### Which biaxial strain in its plane brings ZrSnSe4 (single layer) to the target film height?

We want the biaxial strain in its plane that brings the film height of ZrSnSe4 (single layer) to 3.169 Å, allowing 0.010 Å either way. Calculations with PET-OMat-S+D3(BJ) in UPET settle this. The workflow supports runs at 0, +1.5, +3 and +6 % and at no other settings.

To begin with, we calculate at 0 % and get 3.217 Å.

A first run at the outermost setting gave a value that was too high. The only way to go from there is toward the other end, so we tried +3 % next and got 3.115 Å.

Following a straight line through the last two runs, the target falls at about +1.4 %. So the next run is at +1.5 %, the nearest available setting, giving 3.168 Å.

That is within the tolerance, so the search stops here.